Locating the thickness of a film with (001) faces that gives Cu (fcc) a chosen mean nearest-neighbour distance

Calculations with EAM, run in LAMMPS 22 Jul 2025, are used to find the thickness of a film with (001) faces at which Cu (fcc) has a mean nearest-neighbour distance of 2.5436 Å to within 0.0007 Å. The available settings are limited to 5.4, 10.9, 16.3 and 21.7 Å.

Starting at 16.3 Å gives 2.5476 Å. This lies above the target, and one point gives no direction. A second run at 10.9 Å returns 2.5433 Å. With 2.5433 Å at 10.9 Å, the target of 2.5436 Å is reached after two runs.